Calculations with LDA (SIESTA) are used to find the biaxial strain in the (001) plane that brings the minimum direct gap of ZrHf3Se2S6 (Pm) to 0.43 eV, within 0.01 eV. Calculations are available only at the following settings: 0, +1.5, +3 and +4.5 %.

The first setting, +3 %, yields 0.48 eV. Too high. To determine the trend, a second run is made at 0 %, yielding 0.36 eV.

A linear fit to the two most recent results places the target near +1.8 %. At +1.5 %, the nearest setting available, the result is 0.43 eV. This agrees with the target within the tolerance. The search ends after three runs.